The elastic constant C13 of LaAgSb2 (P4/nmm) should reach 67.9 GPa within 2.0 GPa. The pressure is varied to find the point. Method: PBEsol, program: VASP 6.6.1. The available settings are 0, 2, 4 and 8 GPa. No others can be run.

Starting point: 0 GPa. Result: 53.4 GPa. Run one was at an extreme setting. The value was below the target. Only one direction is left to search. 2 GPa was tried next. Result: 61.6 GPa. By a straight line through the last two results, the target lies near 3.5 GPa. 4 GPa is the closest setting available. It yields 69.2 GPa. This lies within the tolerance. The search ends.